A search over the biaxial strain in the (110) plane for the in-plane stress of Ni3Si (Cu3Au type)

The aim of this search is to find the biaxial strain in the (110) plane at which the in-plane stress of Ni3Si (Cu3Au type) reaches 6.87 GPa, within 0.80 GPa. The question is answered with MACE-MPA-0 calculations in MACE. Only the settings -2, -1, +1 and +2 % are available for the runs.

The initial run is made at -1 % and gives -4.11 GPa. So far the value is too low. Since more stretching needs more tensile stress, the next setting should lie on the side that corrects this, and +2 % was chosen. It gave 7.24 GPa. The value now agrees with the target of 6.87 GPa within the tolerance, and the search is complete after two runs.